**A survey of crystals of space group C2 for a prescribed band gap**

The aim here is to identify, among 12 crystals of space group C2, a crystal whose band gap equals 1.5 eV within 0.1 eV. Candidates are calculated one after another with PBE in CP2K. The mean nearest-neighbour distance of each candidate is known from earlier calculations and is listed below.

\begin{tabular}{lr}
\hline
candidate & mean nearest-neighbour distance (Å) \\
\hline
Si11Sn & 2.3813 \\
Li4YTaO6 & 2.0498 \\
CdSnTeSe & 2.8902 \\
Li4YVO6 & 1.9881 \\
CdGe2SnO7 & 1.8453 \\
TiMoN & 2.0549 \\
MgZnCd4O6 & 2.0821 \\
Sc6TaNbO14 & 2.0202 \\
ScInN2 & 2.2655 \\
LaYTaNbO8 & 1.9731 \\
Ge2CO6 & 1.5654 \\
Li4YNbO6 & 2.0636 \\
\hline
\end{tabular}

Among crystals of space group C2, a larger mean nearest-neighbour distance has in earlier results mostly gone together with a smaller band gap. The search draws on this tendency.

The search begins with TiMoN, whose band gap is calculated to be 0.0 eV. Being too low, this value points to a crystal with a smaller mean nearest-neighbour distance. CdGe2SnO7, with 1.8453 Å, is calculated next and gives 1.5 eV. This crystal thus satisfies the criterion, and the search ends here.